Which of 11 crystals of three elements has a band gap of 5.266 eV, within 0.200 eV? We calculate the band gap for one candidate at a time with PBE in Quantum ESPRESSO 7.5. We took the crystal structures as relaxed beforehand with PBEsol.

For every candidate we already know the mean atomic mass, given in the following table.

| candidate | structure | mean atomic mass (u) |
|---|---|---|
| Cd3Te2Se | I-4m2 | 112 |
| Cd2SeS | R-3m | 84 |
| CsPbI3 | I4/mcm | 144 |
| Cd3HgTe4 | P3m1 | 131 |
| SrCa2F6 | I4/mmm | 31 |
| GeSn3O8 | Immm | 46 |
| CdPb3Te4 | R-3m | 156 |
| TiMoN2 | P-6 | 43 |
| Si3Ge3N8 | P-6 | 30 |
| LuAl3O6 | R3 | 35 |
| Mg3CdH8 | Cmmm | 16 |

Among crystals of three elements, a higher mean atomic mass has mostly gone together with a smaller band gap in earlier results. This helps us decide which candidate to try.

For the first candidate, SrCa2F6, the calculation gives 7.190 eV. The result is above the target, so we pick a crystal with a higher mean atomic mass. Cd2SeS, at 84 u, gives 0.000 eV. From the last two results, a straight line reaches the target at a mean atomic mass of about 45 u. We take GeSn3O8 (46 u), the nearest remaining candidate, and get 0.965 eV. Since this falls short, the next candidate should have a lower mean atomic mass. We take LuAl3O6, with 35 u, and get 5.247 eV. The value agrees with the target within the tolerance, and the search is complete after four runs.